Target density for Ge5Sn3 (P3m1) and the biaxial strain in the (0001) plane that yields it

Question: at which biaxial strain in the (0001) plane does the density of Ge5Sn3 (P3m1) reach 5.43 g/cm³, within 0.01 g/cm³? Calculations with PBEsol in GPAW answer it. Runs are available only at -1, -0.5, 0, +0.5 and +1 %.

At 0 %, the first run gives 5.51 g/cm³. The value so far is too high. Since stretching a crystal usually lowers its density, the next setting is +1 %. It gives 5.43 g/cm³. This is within the tolerance. The search ends.